This search targets a volume per atom of 11.122 Å³ (within 0.030 Å³) for Ni2SiGe (Heusler), varying the pressure. All runs use r2SCAN in VASP. Runs can be performed at 0, 4, 8 and 12 GPa, but not at any intermediate setting.

At 0 GPa, the first result is 11.803 Å³.

The value we have is too high, and pressure lowers the volume per atom. This places the next run at 8 GPa, which returns 11.316 Å³.

By a linear estimate the target lies near 11.2 GPa. The nearest setting we can use is 12 GPa, which gives 11.112 Å³.

This matches the target of 11.122 Å³ within the tolerance, so the search ends.